# Selection of a crystal from crystals that contain calcium by its shear modulus

Among 10 crystals that contain calcium, a crystal with a shear modulus of 15 GPa, within 2 GPa, is sought. Calculations with PET-MAD-S 1.6 in UPET are carried out for one candidate after another. Earlier calculations provide the mean nearest-neighbour distance of every candidate. The values are shown below.

| candidate | structure | mean nearest-neighbour distance (Å) |
|---|---|---|
| CaMgS2 | P4/mmm | 2.7398 |
| CaSnSe2 | P4/mmm | 2.9933 |
| Ca2Sn5Pb | Pmmm | 3.3403 |
| Ca3SnTe4 | Pm-3m | 3.1871 |
| CaMgNF | I-4m2 | 2.2475 |
| Ca3Hf3Ge2C2 | P-4m2 | 2.4460 |
| CaLi | CsCl type | 3.4503 |
| CaSn3Te4 | Pm-3m | 3.1895 |
| CaPdBN | P4/nmm | 1.8420 |
| CaHgF3 | R3c | 2.3033 |

For crystals that contain calcium, earlier results indicate that the shear modulus mostly falls as the mean nearest-neighbour distance rises. Candidates were therefore chosen on this basis.

The search begins with CaSnSe2, which gives 29 GPa. Since the value is too high, a candidate with a larger mean nearest-neighbour distance is chosen. Ca2Sn5Pb (3.3403 Å) gives 15 GPa. The target 15 GPa is thereby met, so this crystal was taken as the one looked for.